### Search among crystals of space group I-42d for a given minimum direct gap

The task is to find which of 13 crystals of space group I-42d has a minimum direct gap of 3.64 eV, within 0.10 eV. The minimum direct gap is calculated for one candidate at a time with HSE06 in VASP. Structural relaxation was carried out separately, with r2SCAN, before the present calculations. The candidates and their known values of the mean atomic mass are listed below.

```
candidate  mean atomic mass (u)
MgSiAs2                    50.6
Mg2SeS                     39.9
ZnGeAs2                    72.0
MgSiP2                     28.6
ZnBeS2                     34.6
CuInS2                     60.6
AlInAs2                    72.9
MgSiN2                     20.1
GeS2                       45.6
Al2CS                      24.5
B2TeC                      40.3
Cd2TeSe                   107.8
GaCuS2                     49.3
```

Earlier results for crystals of space group I-42d show that those with a higher mean atomic mass mostly have a smaller minimum direct gap. This trend guides the choice of candidates here.

For ZnBeS2, the first candidate, the calculation gave 4.16 eV. The value lies above the target. The next calculation was for GeS2, which has a higher mean atomic mass (45.6 u), and the result was 3.92 eV. A linear estimate from the last two results placed the target at a mean atomic mass of about 58.4 u. The nearest candidate left was CuInS2 (60.6 u), which gave 1.23 eV. The straight line through the two latest results met the target at a mean atomic mass of about 47.2 u, and GaCuS2, at 49.3 u, was the nearest candidate left. It gave 2.18 eV. The search ends here without a match. On the results so far and the rule that guided the search, the wanted crystal should have a mean atomic mass between 45.6 u and 49.3 u, yet none of the untried candidates falls in that range. The closest result was that of GeS2, at 3.92 eV.